**Identifying a crystal with a given formation energy among crystals that contain manganese**

Objective: one of 10 crystals that contain manganese with a formation energy of −0.34 eV/atom, to within 0.03 eV/atom. Method: PBE+D3(BJ) in GPAW 26.7.0, one candidate per run.

Previously calculated volumes per atom for all candidates are as follows.

```json
[
  {"candidate": "MnReS4 (P-1)", "volume per atom (Å³)": 16.828},
  {"candidate": "NbMnS4 (P-6m2)", "volume per atom (Å³)": 17.087},
  {"candidate": "MnI2 (P4/mmm)", "volume per atom (Å³)": 42.438},
  {"candidate": "MnS2 (P-1)", "volume per atom (Å³)": 15.629},
  {"candidate": "Mn2Sb2Te5 (P-3m1)", "volume per atom (Å³)": 27.285},
  {"candidate": "Mn4Te3Se (P4mm)", "volume per atom (Å³)": 20.300},
  {"candidate": "MnZnPCl (R3m)", "volume per atom (Å³)": 22.189},
  {"candidate": "MgMnPCl (R3m)", "volume per atom (Å³)": 18.877},
  {"candidate": "NbMnW2S8 (P3m1)", "volume per atom (Å³)": 17.259},
  {"candidate": "MnCdAsCl (P-6m2)", "volume per atom (Å³)": 24.577}
]
```

Candidates are ordered using a trend found earlier for crystals that contain manganese, in which a larger volume per atom mostly goes with a higher formation energy.

The first candidate, Mn2Sb2Te5, gives a formation energy of −0.11 eV/atom. The next candidate, MnZnPCl, has a smaller volume per atom of 22.189 Å³, chosen because the last result was too high. Its result is −0.33 eV/atom. The crystal therefore matches the target of −0.34 eV/atom within tolerance, after two runs.